The task is to find, among 10 crystals of space group P-6m2 that contain germanium, one with a degree of spin polarisation near the Fermi level of 77.0 %, give or take 2.0 %. Each candidate is calculated in turn with PBEsol in the unnamed plane-wave code.

Earlier calculations already give the volume per atom of each candidate. The table below lists them.

\begin{tabular}{lr}
\hline
candidate & volume per atom (Å³) \\
\hline
Fe3Ge2 & 12.99 \\
Mn2CoRhGe2 & 12.67 \\
Mn2CoRuGe2 & 12.55 \\
Ti2Co2SiGe & 13.16 \\
Co2Ni2SiGe & 10.85 \\
Mn2ZnCoGe2 & 12.57 \\
EuAlGe & 22.20 \\
Co3Ge2 & 12.46 \\
Mn2CoIrGe2 & 12.84 \\
Co2Pt2SiGe & 12.99 \\
\hline
\end{tabular}

For crystals of space group P-6m2 that contain germanium, the volume per atom and the degree of spin polarisation near the Fermi level tend to rise together. Earlier results show that a larger volume per atom mostly means a higher degree of spin polarisation near the Fermi level. The search follows that hint.

The first candidate is Co2Pt2SiGe. Its degree of spin polarisation near the Fermi level comes out at 13.7 %. The result falls short. We turn to a crystal with a larger volume per atom: EuAlGe, at 22.20 Å³. Its result is 75.7 %. The result falls within the tolerance. This is the crystal the search set out to find.